### Search over biaxial strain in the (001) plane for a target band gap in TiO2 (C2/m)

Calculations with revPBE in SIESTA were used to establish at which biaxial strain in the (001) plane the band gap of TiO2 (C2/m) comes to 2.75 eV, with a tolerance of 0.01 eV. All structures were relaxed beforehand with PBE, and these geometries were kept for the present calculations. No settings other than -1.6, -0.8, 0, +0.8 and +1.6 % are accessible in the calculations.

The first run, at 0 %, gave 2.72 eV. Being below the target, this value calls for a second run to show which way to go. At +1.6 %, 2.66 eV was obtained. A straight line through the last two runs reaches the target at about -0.80 %. The nearest available setting, -0.8 %, gave 2.75 eV. The target of 2.75 eV is thereby met within the tolerance, and the search was stopped.